# Screening silver-doped crystals for a target change in volume per atom

Among 15 silver-doped crystals, the aim is to find a crystal with a change in volume per atom of 3.57 %, within 0.10 %. Each candidate is calculated in turn, using r2SCAN in VASP 6.6.1. Each candidate's distance to the site's neighbours has been calculated before, and the table below summarizes these results.

```json
[
  {"candidate": "HfSiO4", "crystal structure": "I4_1/amd", "defect": "Ag-doped, cell of 36 atoms", "mean distance to neighbours (Å)": 2.30},
  {"candidate": "Na2LiAlH6", "crystal structure": "Fm-3m", "defect": "Ag-doped, cell of 40 atoms", "mean distance to neighbours (Å)": 1.95},
  {"candidate": "MgPbSe2", "crystal structure": "R-3m", "defect": "Ag-doped, cell of 28 atoms", "mean distance to neighbours (Å)": 2.87},
  {"candidate": "KBi2", "crystal structure": "cubic Laves", "defect": "Ag-doped, cell of 24 atoms", "mean distance to neighbours (Å)": 3.18},
  {"candidate": "ZnPd6Pb", "crystal structure": "P4/mmm", "defect": "Ag-doped, cell of 32 atoms", "mean distance to neighbours (Å)": 2.82},
  {"candidate": "Fe", "crystal structure": "bcc", "defect": "Ag-doped, cell of 32 atoms", "mean distance to neighbours (Å)": 2.58},
  {"candidate": "Mg3MoN4", "crystal structure": "Pmn2_1", "defect": "Ag-doped, cell of 32 atoms", "mean distance to neighbours (Å)": 2.26},
  {"candidate": "Li2InNi", "crystal structure": "F-43m", "defect": "Ag-doped, cell of 32 atoms", "mean distance to neighbours (Å)": 2.67},
  {"candidate": "CdSe", "crystal structure": "zinc blende", "defect": "Ag-doped, cell of 32 atoms", "mean distance to neighbours (Å)": 2.62},
  {"candidate": "SiO2", "crystal structure": "C2/c", "defect": "Ag-doped, cell of 24 atoms", "mean distance to neighbours (Å)": 2.03},
  {"candidate": "Cu3Au", "crystal structure": "Cu3Au type", "defect": "Ag-doped, cell of 32 atoms", "mean distance to neighbours (Å)": 2.71},
  {"candidate": "PtS", "crystal structure": "P4_2/mmc", "defect": "Ag-doped, cell of 32 atoms", "mean distance to neighbours (Å)": 2.45},
  {"candidate": "LiBeCuIr", "crystal structure": "F-43m", "defect": "Ag-doped, cell of 32 atoms", "mean distance to neighbours (Å)": 2.46},
  {"candidate": "ZnSnO3", "crystal structure": "R3c", "defect": "Ag-doped, cell of 40 atoms", "mean distance to neighbours (Å)": 2.18},
  {"candidate": "Mg2Si", "crystal structure": "antifluorite", "defect": "Ag-doped, cell of 48 atoms", "mean distance to neighbours (Å)": 2.77}
]
```

In earlier results for silver-doped crystals, crystals whose distance to the site's neighbours is larger mostly have a change in volume per atom that is smaller, which serves as a guide for the selection. For Ag-doped Cu3Au, the first crystal calculated, the change in volume per atom is 1.44 %. With the last result too low, Ag-doped ZnSnO3 is chosen next for its smaller distance to the site's neighbours of 2.18 Å. Its calculation gives 1.39 %. Against the rule of thumb, the result for Ag-doped ZnSnO3 lies further from the target than before, so the distance to the site's neighbours does not account for everything. The search proceeds. With the last result too low, Ag-doped Na2LiAlH6 is chosen next for its smaller distance to the site's neighbours of 1.95 Å. Its calculation gives 3.51 %. This crystal is therefore the one the search was looking for, and the search ends after three runs.